We want the pressure at which NbC (rock salt) has a mean nearest-neighbour distance of 2.2306 Å, give or take 0.0005 Å. To find it we run PBEsol calculations with CP2K. Keep in mind, though, that runs are possible at 0, 1.5, 3 and 4.5 GPa and nowhere in between.

Beginning at 3 GPa, the result is 2.2275 Å.

The value so far is too low, and since pressure usually brings the atoms closer together, the next setting to try is 1.5 GPa, which gives 2.2309 Å.

That is close enough, and with two runs made the search is finished.